I search for the pressure that gives B3AsP2 (Pmm2) a band gap of 1.068 eV (tolerance 0.005 eV), calculating with vdW-DF3-opt1 in Quantum ESPRESSO. The geometries come from an earlier relaxation with PBEsol. Runs are possible at 0, 4, 8 and 16 GPa only, so I have to work with those points.

I start at 0 GPa, which gives 1.097 eV. My first run was at one end of the range of settings, and its value came out too high. That leaves only settings on one side, so I ran 8 GPa next. It gives 1.041 eV. The linear estimate from the last two runs is about 4.1 GPa. Nearest setting available: 4 GPa. Result: 1.068 eV. Close enough to 1.068 eV. I stop the search after three runs.